Screening crystals of space group P6/mmm for a target density of states near the Fermi level

We search 10 crystals of space group P6/mmm for a density of states near the Fermi level of 0.86 states/eV per atom, allowing 0.02 states/eV per atom. The candidates are calculated one after another with r2SCAN, using GPAW. All crystal structures had first been relaxed with PBE, and the calculations start from these.

We already know the mean atomic mass of each candidate. The values are these:

```
candidate  mean atomic mass (u)
Zr                           91
ScNi5                        56
PtGe2                       113
InH2Cl                       38
ZnBe5                        18
Ti                           48
ZrBe5                        23
YGa2                         76
NaIn2                        84
FeGe                         64
```

The choice is guided by earlier results for crystals of space group P6/mmm, in which a higher mean atomic mass mostly comes with a higher density of states near the Fermi level.

The first candidate is Ti, with a density of states near the Fermi level of 0.80 states/eV per atom. To bring the value up, we pick a crystal whose mean atomic mass is higher: FeGe, at 64 u. The result is 0.54 states/eV per atom. This runs against the rule of thumb: FeGe takes us further from the target. Other factors besides the mean atomic mass play a part, so the search goes on. Since the value is too low, we choose Zr, whose mean atomic mass is higher, at 91 u. Its result is 0.87 states/eV per atom. This crystal meets the target of 0.86 states/eV per atom within the tolerance, so it is the one we wanted.